Calculations with PBEsol in VASP 6.6.1 were made, one candidate at a time, to find which of 10 crystals of space group R3m had a band gap of 0.43 eV within 0.08 eV. Relaxation of the structures had been done with r2SCAN, ahead of the calculations listed here.

Each candidate's mean atomic mass, known beforehand, is given in the table below.

| candidate | mean atomic mass (u) |
|---|---|
| Li2HN | 7.2 |
| ZrHf2TiO8 | 52.0 |
| HgRuP2 | 90.9 |
| B2PN | 16.7 |
| K2HN | 23.3 |
| Ga3InSb2P2 | 78.7 |
| AlGa2In2Sb5 | 100.5 |
| Al3InSb2P2 | 62.7 |
| CdRuP2 | 68.9 |
| Cd2Hg2Te3Se | 136.0 |

Among crystals of space group R3m, earlier results had shown that the band gap was mostly smaller where the mean atomic mass was higher. The candidates were picked with this in mind.

The search began with AlGa2In2Sb5, which gave 0.00 eV.

The result was too low. Next came HgRuP2, with a lower mean atomic mass of 90.9 u, which gave 0.00 eV.

The value was below the target. A lower mean atomic mass was needed, and CdRuP2, at 68.9 u, gave 0.00 eV.

Being too low, the result pointed to a lower mean atomic mass. ZrHf2TiO8 (52.0 u) was calculated next and gave 1.93 eV.

A linear estimate from the last two results pointed to a mean atomic mass of about 65.1 u. The nearest remaining candidate was Al3InSb2P2 (62.7 u), which gave 0.42 eV.

This one fell within the tolerance and was taken as the result of the search for 0.43 eV.